The task is to find, among 8 crystals of space group P-43m, a crystal whose volume per atom is 12.05 Å³ within 0.40 Å³. I run BEEF-vdW in VASP for one candidate after another.

The mean atomic mass is known for all candidates. The table below shows it.

```
candidate    mean atomic mass (u)
Ti4PdPt3Ge4                 97.80
Ti4Pd3PtGe4                 83.03
Ta3SiGe4                   107.68
Cu3AsS4                     49.23
TaSi3Ge4                    69.47
MgZn7Si4                    49.53
Zn3GaN4                     40.24
ZnGa3N4                     41.32
```

To pick candidates, I rely on what earlier results show for crystals of space group P-43m: those with a higher mean atomic mass mostly have a larger volume per atom.

The first candidate is Ta3SiGe4, and its volume per atom comes out as 24.95 Å³. Since the value is too high, I move to Zn3GaN4, whose mean atomic mass is lower at 40.24 u. The result is 12.33 Å³. It matches the target of 12.05 Å³ within the tolerance, so this is the crystal I was looking for.